The task is to find the biaxial strain in the (001) plane at which Zn2SiGeN4 (Pc) has a density of 5.40 g/cm³, within 0.01 g/cm³, using PBEsol calculations in VASP. The search is confined to 0, +0.75, +1.5 and +2.25 %, as these are the only settings at which runs can be made.

At +2.25 %, the starting point, the result is 5.37 g/cm³. It is well established that stretching a crystal usually lowers its density. Given that the current value is too low, +1.5 % is the natural next choice, and it yields 5.42 g/cm³. The two neighbouring settings +1.5 % and +2.25 % straddle the target of 5.40 g/cm³, but neither result is close enough to count. The smaller miss belongs to +1.5 %, with 5.42 g/cm³. Joining the two results with a straight line puts the target at about +1.80 %.